Calculations with LDA, performed in SIESTA 5.4.2, are used to determine the biaxial strain in the (001) plane at which GaP (zinc blende) attains a density of 4.230 g/cm³, within 0.005 g/cm³. The admissible settings for a run are limited to -1, -0.5, 0, +0.5 and +1 %.

The initial run is made at 0 % and gives 4.207 g/cm³. At this stage the result was too low. It is known that stretching a crystal usually lowers its density. Accordingly, the search moved to −0.5 %, where the calculated value was 4.231 g/cm³. This satisfies the tolerance. In total the search comprised two runs.